We have 14 crystals that contain phosphorus. We look for one with a density of 5.27 g/cm³, within 0.10 g/cm³. Each candidate is calculated separately with PET-OMAD-S+D3(BJ), using UPET 0.3.1. Each candidate comes with a known mean atomic mass, shown in the table.

| candidate | structure | mean atomic mass (u) |
|---|---|---|
| Mg6P3Br2Cl | R32 | 36.17 |
| AlP | wurtzite | 28.98 |
| GaP | wurtzite | 50.35 |
| Al4SbAsP2 | Cm | 45.82 |
| Ca3Ag3SbAsP | P-6 | 74.61 |
| Ga5In2P7 | R3m | 56.79 |
| In4SbAs2P | P-42m | 95.23 |
| In6SbAsP4 | Cm | 84.12 |
| Ga4As3P | Amm2 | 66.83 |
| Zn2PBr | R3m | 60.41 |
| Al3GaIn2As3P3 | Cm | 58.17 |
| AlIn3P4 | P-4m2 | 61.92 |
| In3SbAsP | Imm2 | 95.35 |
| AlGaPN | P3m1 | 35.42 |

Among crystals that contain phosphorus, a higher mean atomic mass mostly goes with a higher density. This is known from earlier results, and it guides our choice. First we calculate Mg6P3Br2Cl. This gives 2.65 g/cm³. The result lies below the target. So we turn to In6SbAsP4, which has a higher mean atomic mass of 84.12 u. Its value is 5.30 g/cm³. This is the crystal sought. We found it after two runs.